Picking one of the films that contain hydrogen by its ionisation energy

Which of these 8 films that contain hydrogen has an ionisation energy of 3.73 eV, within 0.10 eV? To answer that, the candidates were calculated one at a time with PBE0@PBE in GPAW. The structures were not relaxed with the same method. That step had been done with r2SCAN beforehand.

Previous calculations provide the band gap of all candidates, as follows:

```
candidate       crystal structure    film  band gap (eV)
K2HBrO(100)                P2_1/m  19.0 Å          5.698
LiH(001)                rock salt  16.1 Å          3.915
Li4HN(001)                 I4_1/a   4.9 Å          2.671
CaGaGeH(11-20)               P3m1  10.4 Å          1.528
KHF2(100)                  I4/mcm   5.6 Å          9.815
InHO2(100)                 Pmn2_1   5.0 Å          3.806
H4BrN(110)                  P-43m  14.0 Å          5.689
Na2PtH6(110)                Fm-3m  10.2 Å          5.401
```

For films that contain hydrogen, earlier results suggest a trend: the band gap and the ionisation energy tend to rise together, so those with a larger band gap mostly have a higher ionisation energy. This guides which one to pick.

1. The first candidate is LiH(001), and its ionisation energy comes out at 5.09 eV.
2. This is more than the target, which points toward a smaller band gap. Li4HN(001), with 2.671 eV, gives 3.68 eV.

This crystal is the answer, since its result is within the tolerance of the target.